At which biaxial strain in the (001) plane does the volume per atom of ZrTi3V2N6 (Pmm2) reach 9.492 Å³, within 0.020 Å³? This is answered by calculations with PBEsol in VASP 6.6.1. Calculations are available only at the following settings: -1.6, -0.8, 0, +0.8 and +1.6 %.

We begin at +1.6 %, which yields 9.690 Å³. The value so far is too high. Since stretching a crystal usually gives it more volume, the next setting is +0.8 %, which gives 9.587 Å³. A straight line through the last two runs reaches the target at about +0.06 %. The nearest available setting is 0 %, which gives 9.487 Å³. The target is reached within the tolerance after three runs, and the search ends here.